**On the minimum direct gap of crystals that contain zinc and the search for a target value**

To identify which of 12 crystals that contain zinc has a minimum direct gap of 1.210 eV within 0.060 eV, we compute the minimum direct gap of individual candidates sequentially with LDA in Elk. The geometries used here were obtained from an earlier relaxation with PBE. The candidates and their known mean atomic mass are listed as follows.

\begin{tabular}{lrr}
\hline
candidate & structure & mean atomic mass (u) \\
\hline
ZnO & wurtzite & 41 \\
ZnCdTe2 & P3m1 & 108 \\
ZnO & P4\_2/mnm & 41 \\
ZnF2 & P4\_2/mnm & 34 \\
ZnCd2Se3 & I-4m2 & 88 \\
MgZnTe2 & P3m1 & 86 \\
Zn3CdTe2S2 & P-4m2 & 78 \\
Mg2Zn2SeS3 & P3m1 & 44 \\
ZnO & zinc blende & 41 \\
ZnCd2Te3 & I-4m2 & 112 \\
ZnSiN2 & R3m & 30 \\
ZnO & rock salt & 41 \\
\hline
\end{tabular}

Among crystals that contain zinc, previous calculations indicate that a higher mean atomic mass generally accompanies a smaller minimum direct gap, and the selection is made accordingly. We begin with ZnCd2Se3, for which the minimum direct gap comes out as 0.335 eV. The value lies below the target. The next candidate, Mg2Zn2SeS3, has a lower mean atomic mass of 44 u and gives 1.532 eV. The value lies above the target. The next candidate, Zn3CdTe2S2, has a higher mean atomic mass of 78 u and gives 0.541 eV. We report a negative outcome for this search. The available results, together with the rule used to guide it, place the mean atomic mass of the wanted crystal between 44 u and 78 u. No candidate that remains untested falls in this window. Among the crystals evaluated, Mg2Zn2SeS3 came closest, with 1.532 eV.